Which of these 9 crystals of space group P6_3/mmc that contain zinc comes to a density of 4.684 g/cm³, within 0.100 g/cm³? Each is calculated in turn with PBE using VASP 6.6.1.

The table below gives the known mean atomic mass of every candidate.

```json
[
  {"candidate": "NaZnSn", "mean atomic mass (u)": 69},
  {"candidate": "MgZn2", "mean atomic mass (u)": 52},
  {"candidate": "KZnP", "mean atomic mass (u)": 45},
  {"candidate": "Zn4GaInO7", "mean atomic mass (u)": 43},
  {"candidate": "Sc2Zn2O5", "mean atomic mass (u)": 33},
  {"candidate": "LiZn3", "mean atomic mass (u)": 51},
  {"candidate": "ZnSiPb", "mean atomic mass (u)": 100},
  {"candidate": "Zn2In2O5", "mean atomic mass (u)": 49},
  {"candidate": "ZnPb3", "mean atomic mass (u)": 172}
]
```

Earlier results for crystals of space group P6_3/mmc that contain zinc show that those with a higher mean atomic mass mostly have a higher density. This guides the choice among the candidates. First comes ZnSiPb, whose density is 7.488 g/cm³. To lower the result, we choose Sc2Zn2O5, whose mean atomic mass of 33 u is lower. The calculation gives 4.391 g/cm³. The last two results, joined by a straight line, reach the target at a mean atomic mass of about 39 u. Next comes Zn4GaInO7, the closest left at 43 u, which gives 5.783 g/cm³. No crystal meeting the condition was found in three runs. Taken together with the guiding rule, the results narrow the wanted mean atomic mass to the interval between 33 u and 43 u. The untried candidates all lie outside it, so the search ends. The closest value obtained was 4.391 g/cm³, for Sc2Zn2O5.